The volume per atom of Zn4TeSe2S (P-42m) as a function of share of Zn replaced by Cd: search for the target value

The share of Zn replaced by Cd at which the volume per atom of Zn4TeSe2S (P-42m) reaches 24.31 Å³ within 0.30 Å³ is sought. It is determined by PET-OMAD-S calculations with UPET. Only 0, 25, 50, 75 and 100 % are supported as settings for new runs.

Starting at 0 %, the result is 22.88 Å³. A result below the target was obtained at the very first setting, which lay at one end of the range. Only one direction was therefore left open, and 50 % was run next, giving 25.65 Å³. The linear estimate based on the last two runs is 26 %. Taking the nearest available setting, 25 %, yields 24.25 Å³. This is within the tolerance, and the search ends.

All runs described above are listed below in the order in which they were made.

\begin{tabular}{lr}
\hline
share replaced (\%) & volume per atom (Å³) \\
\hline
0 & 22.88 \\
50 & 25.65 \\
25 & 24.25 \\
\hline
\end{tabular}